Which thickness of a film with (100) faces gives MgZn4S5 (I-4) an electron affinity of 4.125 eV, within 0.005 eV? Calculations with r2SCAN+rVV10 in VASP will tell us. These calculations start from structures relaxed earlier with another method, namely PBEsol. Here the choice is fixed in advance: a run is possible at 4.3, 8.6, 12.8 and 17.1 Å and at no other setting.

First we try 4.3 Å, which gives 4.106 eV. Because the first run used an extreme setting and undershot, every remaining candidate lies on the same side. Next up is 12.8 Å, and it comes out at 4.197 eV. Since 4.3 Å and 12.8 Å fall on opposite sides of the target, 8.6 Å, which sits between them, is next. It gives 4.122 eV. So we are within the tolerance of the target and can stop here.